# Screening crystals that contain magnesium for a chosen minimum direct gap

Task: among 10 crystals that contain magnesium, find one whose minimum direct gap is 0.933 eV, within 0.080 eV. Candidates are computed one after another. We use revPBE in VASP 6.6.1. The mean nearest-neighbour distances below are taken from earlier calculations, one per candidate.

```
candidate   structure  mean nearest-neighbour distance (Å)
MgNb2Pb3O9      P-3m1                                2.133
Mg4TeS3            Cm                                2.526
MgZn5S6          P3m1                                2.385
Ba3MgNb2O9      P-3m1                                2.191
Mg4Te2SeS        P3m1                                2.641
MgPb2SeS2        P3m1                                2.871
Mg2PbSe2S       P-3m1                                2.806
MgCd3Se4         Amm2                                2.668
MgSiO3            R3c                                1.827
Sr3MgNb2O9      P-3m1                                2.155
```

Earlier results for crystals that contain magnesium show a pattern. Those with a larger mean nearest-neighbour distance mostly have a smaller minimum direct gap. This guides the choice. First candidate: MgZn5S6, with a minimum direct gap of 2.126 eV. The value is too high. We choose Mg4Te2SeS, whose mean nearest-neighbour distance is larger, at 2.641 Å. It returns 1.793 eV. This is too high. So a crystal with a larger mean nearest-neighbour distance comes next. That is MgPb2SeS2, with a mean nearest-neighbour distance of 2.871 Å. It gives 0.877 eV. This crystal is the one we were looking for. The search ends.